## Which of the crystals that contain copper has the wanted effective hole mass

Which of 12 crystals that contain copper has an effective hole mass of 0.23 mₑ, within 0.02 mₑ? The effective hole mass is calculated with HSE06 in the unnamed plane-wave code, one candidate at a time.

Previous calculations provide the band gap of each candidate. They are listed in the table below.

```
candidate      structure  band gap (eV)
InCuTeS               P1            0.5
AlCu2BSe4            I-4            2.6
MgCu2GeTe4         I-42m            1.0
CdCu2SnSeS3           Cm            1.1
Ga2CuPS2           I-4m2            1.6
LaCuO2              R-3m            3.9
Cu2SeC2SN2            Pm            3.3
GaCuTe2            I-42d            1.3
In4Cu4TeSe3S4         P1            0.6
CuSeCN               R3m            3.1
Y4Cu4Se3SO4         I4mm            2.5
Y4Cu4SeS3O4         I4mm            2.6
```

To choose among the candidates, we use what earlier results for crystals that contain copper show: a larger band gap mostly comes with a larger effective hole mass.

The first candidate is AlCu2BSe4, with an effective hole mass of 0.49 mₑ. The value is too high. A smaller band gap should help, so Y4Cu4Se3SO4 (2.5 eV) is next. Its result is 0.61 mₑ. With Y4Cu4Se3SO4 the value moved away from the target. The band gap is a useful guide but not a complete one, so we continue. Since the result lies above the target, we turn to a crystal with a smaller band gap. This is Ga2CuPS2, at 1.6 eV, and it gives 0.40 mₑ. A linear estimate through the last two results gives a band gap of about 0.9 eV. Next is MgCu2GeTe4, with 1.0 eV, the closest among the remaining candidates. The result is 0.22 mₑ. This crystal meets the target of 0.23 mₑ, and the search stops after four runs.